Strain along [001] under uniaxial stress as a control on the mean nearest-neighbour distance of Ti3NiSi4 (Pm)

We search for the strain along [001] under uniaxial stress that brings the mean nearest-neighbour distance of Ti3NiSi4 (Pm) to 2.3949 Å within 0.0005 Å, using LDA in CP2K. Runs are available at -1.5, -0.75, 0, +0.75 and +1.5 % and at no other setting.

We start at 0 % and obtain 2.3965 Å. The result is too high. One point does not fix the direction, so we test +1.5 %, which yields 2.3910 Å. The last two runs define a straight line that hits the target at about +0.44 %. We calculate at the nearest available setting, +0.75 %, which gives 2.3939 Å. The search ends without a suitable setting. The target of 2.3949 Å lies between the results for 0 % and +0.75 %, which are neighbours, but neither falls within the tolerance. The closest is +0.75 %, with 2.3939 Å, and a straight line between the two results reaches the target at about +0.46 %.

The following table records all runs of this study in the sequence in which we perform them.

| strain (%) | mean nearest-neighbour distance (Å) |
|---|---|
| 0 | 2.3965 |
| 1.5 | 2.3910 |
| 0.75 | 2.3939 |